### Searching crystals that contain aluminium for a target effective electron mass

I ask which of 12 crystals that contain aluminium has an effective electron mass of 0.360 mₑ, within 0.020 mₑ, and calculate the effective electron mass one candidate at a time with vdW-DF-cx in SIESTA. Before these calculations, I relaxed the crystal structures with a different method, r2SCAN.

I start from the band gap values of the candidates, known from earlier calculations and collected in the following table.

| candidate | structure | band gap (eV) |
|---|---|---|
| Al2GaInSbP3 | P1 | 0.722 |
| Sc3AlIn2N6 | Cm | 1.394 |
| Al3SbAs2 | P3m1 | 0.630 |
| Al5InN6 | Cm | 2.813 |
| LaYAl2O6 | P4/mmm | 3.125 |
| LaAlO3 | Imma | 3.675 |
| YAl3O6 | C2/m | 4.615 |
| AlIn2As2P | Cm | 0.691 |
| Sc3Al2InN6 | Cm | 1.226 |
| Al2Cl3F3 | Fmmm | 2.107 |
| Al2Cl5F | I4/mmm | 0.722 |
| ScAlN2 | Cm | 0.729 |

I guide the selection by a trend seen in earlier results for crystals that contain aluminium: a larger band gap mostly comes with a larger effective electron mass.

For the first candidate, YAl3O6, the calculation gives 0.396 mₑ. With the result above the target, I move to LaYAl2O6, whose band gap of 3.125 eV is smaller. The calculation gives 0.491 mₑ. With LaYAl2O6, the value moved away from the target. Evidently the band gap is not the only factor at play. Since the value is too high, the next candidate should have a smaller band gap. I take Al2Cl3F3 (2.107 eV), which yields 0.365 mₑ. I therefore take this crystal as the one I was looking for, since its result meets the target within the tolerance. In total I made three runs.